We look for an elastic constant C11 of 118.64 GPa, within 6.00 GPa, among 15 crystals that contain palladium. Each candidate is calculated separately. The method is MACE-MPA-0, the program MACE.

Below is the formation energy of each candidate, as found in earlier calculations.

| candidate | structure | formation energy (eV/atom) |
|---|---|---|
| Mn2Fe2Co2PdPt | R3m | 0.044 |
| Fe3Co2Pd7 | P-4m2 | -0.050 |
| MnNi6Pd | P4/mmm | -0.030 |
| MnNi2Pd | I-4m2 | -0.085 |
| TaPd5 | F-43m | -0.070 |
| PdS | P4_2/m | -0.358 |
| LuZnAlPd | F-43m | -0.634 |
| NiPd | WC type | 0.090 |
| Ni3Pd4 | R-3m | 0.057 |
| In2Ni3Pd | P-6m2 | -0.107 |
| FeNi2Pd | R3m | 0.057 |
| Co4Ni5Pd | P4/m | 0.099 |
| AlPd8 | I4/mmm | -0.302 |
| Fe2Pd3Pt2 | I4/mmm | -0.101 |
| Mg3Pd3As4 | P-43m | -0.317 |

Earlier results for crystals that contain palladium show a pattern. Those with a higher formation energy mostly have a higher elastic constant C11. We use this to choose the next candidate.

We begin with In2Ni3Pd and obtain 172.66 GPa. The result is too high. A crystal with a lower formation energy should help. We choose AlPd8, at -0.302 eV/atom, and get 236.45 GPa. The result for AlPd8 moved away from the target, against the rule of thumb. So the formation energy is not all that counts. We continue the search. Since the value is too high, PdS is tried next because of its lower formation energy of -0.358 eV/atom. Its result is 150.04 GPa. This lies above the target. So we move to a lower formation energy. LuZnAlPd has -0.634 eV/atom and gives 120.36 GPa. The result is close enough to 118.64 GPa, and the search stops here.